The aim is to find the pressure at which HfSiC2 (P3m1) has a maximum zone-centre phonon frequency without LO shift of 791 cm⁻¹, to within 1 cm⁻¹. The runs use PBEsol in VASP 6.6.1. Keep in mind that runs are restricted to 0, 2, 4 and 6 GPa.

The first run, at 0 GPa, gives 782 cm⁻¹.

Too low on the first run, at the edge of the range. Only one direction is left to search. With 2 GPa, the result is 792 cm⁻¹. Close enough to the target of 791 cm⁻¹. The search ends after two runs.